You wanted to know at which thickness of a hydrogen-capped film with (110) faces SiC (zinc blende) has a band gap of 2.38 eV, to within 0.04 eV. I ran LDA in Quantum ESPRESSO at several settings to find out. Before these calculations, I relaxed the structures with PBE. Only 6.2, 9.3, 12.4 and 15.5 Å are available as settings for these runs.

Starting at 9.3 Å, the calculation gave 1.97 eV. The value was below the target, so I added a run at 12.4 Å to see the direction. That gave 1.76 eV.

On the other side, at 6.2 Å, the result was 2.39 eV, after the last step had gone the wrong way. This lands close enough to the target of 2.38 eV, and the search ended after three runs.